For Co2Pd2IrSi5 (P4mm), which pressure gives a lattice parameter c of 15.1621 Å? Within 0.0100 Å is close enough. Calculations with r2SCAN in VASP will tell. Only a fixed set of settings is allowed: 0, 3, 6 and 9 GPa.

At 0 GPa, the starting point, the value is 15.3246 Å. The result so far is too high. Physics gives a guide here: pressure usually shortens the lattice parameters. Following it, we choose 6 GPa and obtain 15.1634 Å. This meets the target of 15.1621 Å. We stop here.